Searching point defects in crystals that contain hafnium for a given substitution energy

To find a crystal with a substitution energy of 0.93 eV, within 0.20 eV, candidates from a set of 11 point defects in crystals that contain hafnium are calculated one by one. The calculations use r2SCAN+D3(BJ) in GPAW. Previous calculations provide the distance to the site's neighbours of each candidate. They are summarised in the table below.

<table>
<tr><th>candidate</th><th>crystal structure</th><th>defect</th><th>mean distance to neighbours (Å)</th></tr>
<tr><td>ZrHfTe2Se2</td><td>P-3m1</td><td>In-doped, cell of 24 atoms</td><td>2.94</td></tr>
<tr><td>ZrHfTa2Te8</td><td>P2/m</td><td>Nb-doped, cell of 24 atoms</td><td>2.82</td></tr>
<tr><td>HfS2</td><td>CdI2 type</td><td>Rh-doped, cell of 27 atoms</td><td>2.45</td></tr>
<tr><td>HfSiTe</td><td>P4/nmm</td><td>I-doped, cell of 24 atoms</td><td>3.00</td></tr>
<tr><td>HfTeS</td><td>P3m1</td><td>I-doped, cell of 27 atoms</td><td>2.96</td></tr>
<tr><td>ZrHf2SeS5</td><td>P3m1</td><td>I-doped, cell of 36 atoms</td><td>2.93</td></tr>
<tr><td>HfSe2</td><td>CdI2 type</td><td>I-doped, cell of 27 atoms</td><td>2.96</td></tr>
<tr><td>Hf2Se3S</td><td>Pm</td><td>Te-doped, cell of 24 atoms</td><td>2.87</td></tr>
<tr><td>HfSeS</td><td>P3m1</td><td>Ga-doped, cell of 24 atoms</td><td>2.56</td></tr>
<tr><td>HfTiS4</td><td>P-3m1</td><td>Sn-doped, cell of 24 atoms</td><td>2.55</td></tr>
<tr><td>ZrHfS4</td><td>P-3m1</td><td>Se-doped, cell of 24 atoms</td><td>2.66</td></tr>
</table>

Within point defects in crystals that contain hafnium, previous results show an opposite trend between the two properties: as the distance to the site's neighbours increases, the substitution energy mostly decreases. The next candidate is chosen with this in mind.

First, I-doped ZrHf2SeS5 is calculated. Its substitution energy is 0.59 eV. The last result is too low, so a crystal with a smaller distance to the site's neighbours is next: Te-doped Hf2Se3S, whose distance to the site's neighbours is 2.87 Å. It gives 0.94 eV. It matches the target of 0.93 eV, so the search ends here.